Calculations with r2SCAN in VASP were used to locate the thickness of a film with (110) faces at which the band gap of AlP (zinc blende) came to 1.540 eV, within 0.040 eV. Only the settings 5.8, 9.7, 13.5 and 17.4 Å were available for the calculations.

We started at 13.5 Å and obtained 1.428 eV.

The first value was too low. To find the direction of change, a run at 17.4 Å was added, yielding 1.521 eV.

This met the target of 1.540 eV within the tolerance, completing the search after two runs.